**The share of Te replaced by S at which CdTe (zinc blende) reaches a chosen maximum zone-centre vibration frequency**

The task is to find the share of Te replaced by S at which the maximum zone-centre vibration frequency of CdTe (zinc blende) reaches 256 cm⁻¹, within 3 cm⁻¹. We answer it with PET-MAD-S 1.6 calculations in UPET 0.3.1. Here the available settings are 0, 25, 50, 75 and 100 %, and results exist for no others.

At 75 %, the first run gives a value of 264 cm⁻¹.

This is too high, and with a single run it is not clear which way to go, so a second run is made at 100 %. It gives 290 cm⁻¹.

The direction was wrong. Going to the other side, to 25 %, yields 228 cm⁻¹.

On a straight line through the last two points, the target lies at about 59 %. The closest setting we can use is 50 %, and there the result is 247 cm⁻¹.

Since no further setting lies between 50 % and 75 %, and neither of their results is within the tolerance of the target, no setting satisfies the condition. The closest is 75 %, which gives 264 cm⁻¹. Linear interpolation between the two results suggests that 256 cm⁻¹ would be met at about 63 %.